**Finding the biaxial strain in the (001) plane that gives Al (fcc) a chosen volume per atom**

The question is at which biaxial strain in the (001) plane the volume per atom of Al (fcc) reaches 16.138 Å³, within 0.040 Å³. Calculations with r2SCAN in VASP are used to answer it. The accessible settings are limited to -1, 0, +1 and +2 %.

Starting at +2 %, the calculation returns 16.343 Å³. Because stretching a crystal usually gives it more volume, the search can respond to a value that is too high in a definite way. It continues with 0 %. That run gives 15.868 Å³. Fitting a straight line through the last two runs suggests about +1.1 %. At +1 %, the nearest available setting, the value is 16.115 Å³. This lies within the tolerance of the target, and the search ends.